# Which of the crystals that contain selenium has the wanted formation energy

The task is to find, among 9 crystals that contain selenium, a crystal with a formation energy of -0.47 eV/atom, to within 0.04 eV/atom. Each candidate is calculated separately with PBEsol in VASP 6.6.1. For guidance we use the mean atomic mass, which is known for all candidates:

```
candidate,mean atomic mass (u)
NaH3SeO5 (Cc),18
HfSe2 (Pca2_1),112
Cs2CdSe2O6 (R-3m),57
Ge3SnSe4 (Pm),82
Ca5MgSe6 (Cm),58
Sc2SnSe4 (I-4m2),75
Pt2Te2SeS (P3m1),126
SbTeSe (C2/m),109
HgSnSe (P4/nmm),133
```

The search is guided by earlier results for crystals that contain selenium: where the mean atomic mass is higher, the formation energy is mostly higher too.

Starting with HfSe2, we get -1.18 eV/atom.

Since the value is below the target, the next choice is HgSnSe, whose mean atomic mass is higher at 133 u. The result is -0.29 eV/atom.

Drawing a straight line through the last two results gives a mean atomic mass of about 129 u for the target. Next, then, is Pt2Te2SeS (126 u), with -0.39 eV/atom.

The earlier results narrow the wanted mean atomic mass to the range from 112 u to 126 u. None of the candidates not yet computed lies inside it, so the search stops here. The result closest to -0.47 eV/atom was that of Pt2Te2SeS, -0.39 eV/atom.